Finding the biaxial strain in the (0001) plane that gives W4MoN5 (P-6m2) a chosen density

At which biaxial strain in the (0001) plane does the density of W4MoN5 (P-6m2) reach 14.589 g/cm³, to within 0.040 g/cm³? We answer this with SevenNet-0 calculations in SevenNet 0.13.0. Runs are possible only at the following settings: -2, -1, 0, +1 and +2 %.

The first run, at +2 %, gives 14.036 g/cm³. So far the result is too low, and stretching a crystal usually lowers its density. That points to 0 % as the next setting. It gives 14.399 g/cm³. From the last two runs, a linear estimate places the target at about -1.0 %. At -1 %, the nearest available setting, we obtain 14.597 g/cm³. That is close enough to the target of 14.589 g/cm³, and the search stops.